For 11 crystals that contain nickel, the task is to find one whose formation energy equals -0.61 eV/atom within 0.03 eV/atom, by calculating the formation energy of single candidates in the unnamed code with PBE. For each candidate, the mean nearest-neighbour distance has been obtained in earlier calculations. These values are listed here.

| candidate | structure | mean nearest-neighbour distance (Å) |
|---|---|---|
| Ni4SiGe | P-6m2 | 2.3537 |
| Ni3Au3Sn2 | R-3m | 2.6252 |
| Co6Ni5Rh | P3m1 | 2.4722 |
| NiAu7 | Fm-3m | 2.8945 |
| Fe5Ni | R-3m | 2.3722 |
| Sr2NiTeO6 | P4/mcc | 2.1103 |
| Ni2PdPtSi4 | Pm | 2.3491 |
| InFeCo4NiSb | R3m | 2.5372 |
| TiCoNi3Si10 | R3m | 2.3326 |
| NiCuAgPd | Cm | 2.6391 |
| NiCu2Te3 | P-6m2 | 2.5267 |

In earlier results for crystals that contain nickel, the mean nearest-neighbour distance and the formation energy mostly rise together: a larger mean nearest-neighbour distance goes with a higher formation energy. This trend is used in selecting the next candidate. A first calculation for Sr2NiTeO6 gave a formation energy of -1.72 eV/atom. Being below the target, the result points to a larger mean nearest-neighbour distance. For Co6Ni5Rh (mean nearest-neighbour distance 2.4722 Å), the calculation gave 0.03 eV/atom. Joining the last two results by a straight line, the target corresponds to a mean nearest-neighbour distance of approximately 2.3398 Å. The calculation for TiCoNi3Si10, the nearest remaining candidate at 2.3326 Å, gave -0.36 eV/atom. The search was ended without a match. On the basis of the results so far and the rule that guided the search, the wanted crystal is expected to have a mean nearest-neighbour distance between 2.1103 Å and 2.3326 Å, but none of the untried candidates falls in that range. The closest result was obtained for TiCoNi3Si10, at -0.36 eV/atom.